The biaxial strain in the (001) plane at which the minimum direct gap of K2PtCl6 (Fm-3m) reaches 1.347 eV, within 0.009 eV, is sought here by calculations with PBEsol in SIESTA. The settings considered here are restricted to -2.25, -1.5, -0.75 and 0 %.

Starting at 0 %, the calculation gives 1.528 eV.

The first calculation used the setting at one end of the range and gave a value above the target. The search was accordingly restricted to the remaining side, where −1.5 % yielded 1.413 eV.

From a straight line through the two most recent results, the target is expected at about −2.36 %. The run is made at −2.25 %, the nearest available setting, and gives 1.353 eV.

With this value, the target of 1.347 eV is met within the tolerance, so the search was ended after three runs.